Using r2SCAN in VASP, we calculate the formation energy of 8 crystals of four elements one by one until we find a value within 0.100 eV/atom of -1.112 eV/atom. Earlier calculations give the following values of mean nearest-neighbour distance for the candidates:

```
candidate    structure  mean nearest-neighbour distance (Å)
Sr3Hf2SnO9      P4/mmm                                 2.21
AlIn3Sb3P         P3m1                                 2.68
Zn2Ga3InO8        R-3m                                 2.00
NiPd3Pt2Ge3         Pm                                 2.45
NiRu2Si2Ge      P4/mmm                                 2.50
GaIn3As2P2        Pmm2                                 2.50
Na2BiSbO6           R3                                 2.08
ZrHf2SnO8        I-42m                                 2.03
```

In earlier results for crystals of four elements, candidates with a larger mean nearest-neighbour distance mostly showed a higher formation energy. That trend guides the selection here. The calculation for NiRu2Si2Ge, our first candidate, returns -0.364 eV/atom. To bring the value down toward the target, we try a smaller mean nearest-neighbour distance. Sr3Hf2SnO9, at 2.21 Å, gives -3.312 eV/atom. According to a straight line through the two most recent results, the target corresponds to a mean nearest-neighbour distance of about 2.43 Å. The candidate closest to this value is NiPd3Pt2Ge3, with 2.45 Å, and it produces -0.456 eV/atom. Based on the results so far and the rule used to guide the search, the crystal we want should have a mean nearest-neighbour distance between 2.21 Å and 2.45 Å. None of the remaining untried candidates falls in that range. The closest result was that of NiPd3Pt2Ge3, at -0.456 eV/atom.